We look for the thickness of a film with (11-20) faces at which Al2AsP (R3m) has an electron affinity of 4.923 eV, within 0.030 eV, and run HSE06@PBE calculations in GPAW 26.7.0 to find it. A relaxation with PBEsol provides the crystal structures for these calculations. We can run the calculations only at 5.9, 9.9, 13.8 and 17.8 Å.

We start at 13.8 Å and get 4.331 eV. The result falls short, and a single run does not tell us which way to move. A run at 9.9 Å gives 4.406 eV. The direction is right but the step falls short. A run at 5.9 Å gives 4.908 eV. With this result inside the tolerance, the search is complete.